### Adjusting the strain along [010] under uniaxial stress to reach a required mean nearest-neighbour distance of NaLaZn2Cd2P4 (Pm)

For NaLaZn2Cd2P4 (Pm), the strain along [010] under uniaxial stress is sought at which the mean nearest-neighbour distance comes to 2.636 Å (within 0.001 Å). Calculations with CHGNet 0.3.0 in the chgnet package were used for this. The available settings are limited to 0, +1, +2 and +3 %.

At 0 %, a value of 2.641 Å is obtained. A result that is too high at the edge of the range leaves only one direction open. Accordingly, +1 % was chosen next, giving 2.640 Å. The direction was correct but the step was too short. At +2 %, further along, 2.636 Å is obtained. The target of 2.636 Å is thus met within tolerance, and the search stops here.